The question is at which biaxial strain in the (001) plane the strain normal to the plane of Ag2O (Pn-3m) reaches −3.874 %, within 0.400 %. Calculations with PBEsol in VASP answer it. Runs could be performed at -2, -1, +1 and +2 % and at no other settings.

The search starts at +1 %, which gives −1.985 %. Since a crystal that is stretched in a plane usually gets thinner across it and the present value is too high, +2 % is the natural next setting. It yields −3.951 %. This lies within the tolerance, and the search ends after two runs.